### Exercise: tuning the mean nearest-neighbour distance of InBAsP (Pmn2_1) through the biaxial strain in the (001) plane

The mean nearest-neighbour distance of InBAsP (Pmn2_1) depends on the biaxial strain in the (001) plane. We look for the biaxial strain in the (001) plane at which it equals 2.0999 Å, within 0.0006 Å. All runs use PET-OMAD-S+D3(BJ) in UPET. The allowed settings are -2.4, -1.6, -0.8 and 0 %, and no others.

A first calculation at 0 % yields 2.1122 Å. The value so far is too high. We know that stretching a crystal usually moves its atoms apart. This tells us which side to search. The next setting is −0.8 %, and it gives 2.1082 Å. We draw a straight line through the last two results. It meets the target near −2.46 %. We run at −2.4 %, the closest setting, and get 2.0998 Å. This is within the tolerance. The search ends here.